## BN (zinc blende): the biaxial strain in the (001) plane that gives a wanted band gap

Using GPAW and PBEsol, we sought the biaxial strain in the (001) plane at which the band gap of BN (zinc blende) comes to 4.110 eV, with a tolerance of 0.030 eV. No setting other than -4.5, -3, -1.5 and 0 % can be run.

A first calculation at 0 % yields 4.297 eV. With the first run at an extreme setting and its value too high, the search can only continue to one side. −3 % gives 3.927 eV.

A linear estimate from the last two runs puts the target at about −1.5 %, so we run the closest setting, −1.5 %, and get 4.116 eV. This lies close enough to the target of 4.110 eV, and the search is complete after three runs.

The table lists every run above in order.

```
strain (%)  band gap (eV)
0                   4.297
−3                  3.927
−1.5                4.116
```